Finding the pressure that gives Hf3TiB4 (Cmmm) a desired lattice parameter b

The question here is at which pressure the lattice parameter b of Hf3TiB4 (Cmmm) reaches 9.41 Å, within 0.01 Å. Calculations with r2SCAN in VASP 6.6.1 are used to answer it. Calculations are available only at the following settings: 0, 3, 6, 9 and 12 GPa.

A first calculation at 3 GPa yields 9.46 Å.
With the result too high, we can rely on a simple physical fact: pressure usually shortens the lattice parameters. The setting that this suggests next is 9 GPa, and it gives 9.36 Å.
Drawing a straight line through the two most recent results, the target lies at roughly 6.0 GPa. At the nearest setting, 6 GPa, the result is 9.41 Å.
This is close enough to 9.41 Å to end the search, which took three runs in total.